Finding the thickness of a film with (11-20) faces at which BaSi2 (P6/mmm) reaches a chosen work function

The task is to find the thickness of a film with (11-20) faces at which BaSi2 (P6/mmm) has a work function of 3.22 eV, to within 0.01 eV, using calculations with PBEsol in VASP 6.6.1. You are limited to the settings 4.1, 6.2, 8.2 and 10.3 Å, and no runs can be made at values in between.

As a starting point we take 6.2 Å, and the result is 3.28 eV.
Because the result is too high and a single run says nothing about the direction, we add a run at 8.2 Å. The result is 3.22 eV.
This meets the target of 3.22 eV within the tolerance, and the search is complete.